This study searches for the strain along [001] under uniaxial stress that brings the band gap of PtS (P4_2/mmc) to 0.50 eV, to within 0.01 eV, using PBEsol calculations in VASP 6.6.1. Runs can be performed at -2.25, -1.5, -0.75 and 0 %, and at no settings in between.

We start at 0 %, where the calculation yields 0.46 eV.
The opening run sat at one end of the available settings, and the value it produced was too low. The remaining candidates all lie on one side, so -0.75 % comes next. Its result is 0.50 eV.
This meets the target of 0.50 eV within the tolerance, so the search stops after two runs.